Search over strain along [1-100] under uniaxial stress for a target volume per atom of Al3Ir (R-3m)

The aim was to find the strain along [1-100] under uniaxial stress at which the volume per atom of Al3Ir (R-3m) reached 15.26 Å³, within 0.01 Å³. Each run was a vdW-DF-cx calculation in SIESTA. Runs were possible only at -2.4, -1.6, -0.8 and 0 %.

A first run was made at 0 %, giving 15.33 Å³. The value so far was too high. Since stretching a crystal usually gives it more volume, the next run used -1.6 %, which gave 15.20 Å³. From the last two runs, a linear estimate placed the target near -0.86 %. The closest setting that could be used was -0.8 %, where the value was 15.26 Å³. This met the target within the tolerance. In all, three runs were made.